The question addressed here is what biaxial strain in the (0001) plane gives Ta5Si3 (P6_3/mcm) an in-plane stress of -4.89 GPa, to within 0.90 GPa. Each step is a calculation with PBE, carried out in VASP. The available settings are limited to -2, -1, +1 and +2 %.

Starting at +2 %, the value obtained is 8.54 GPa. The value so far is too high. Since more stretching needs more tensile stress, the next run used -1 %, which gave -4.82 GPa. This meets the target within the tolerance, and the search finished after two runs.